Finding the strain along [010] under uniaxial stress at which Sr4PdPb (Pmn2_1) reaches a target volume per atom

At which strain along [010] under uniaxial stress does the volume per atom of Sr4PdPb (Pmn2_1) reach 35.547 Å³, within 0.030 Å³? This section answers the question with PET-MAD-S 1.6 calculations in UPET. Calculations are available only at -3.6, -2.4, -1.2 and 0 %.

Beginning at 0 %, the calculation returns 35.928 Å³. It is known that stretching a crystal usually gives it more volume. Given a result that is too high, the search continued with -2.4 %, which gave 35.539 Å³. The value falls within the tolerance, which ends the search after two runs.